Aim: find the strain along [001] under uniaxial stress at which the transverse strain of CoBiS3 (P4mm) reaches 0.878 %, within 0.080 %. Calculations with LDA in GPAW answer this. Calculations can be done at -2, -1, +1 and +2 % and at no other setting.

The first run, at +1 %, gives -0.401 %. Result so far: too low. From physics, a crystal that is stretched in one direction usually shrinks across it. The search therefore continues with -2 %, which gives 0.883 %. This is close enough. The search stops.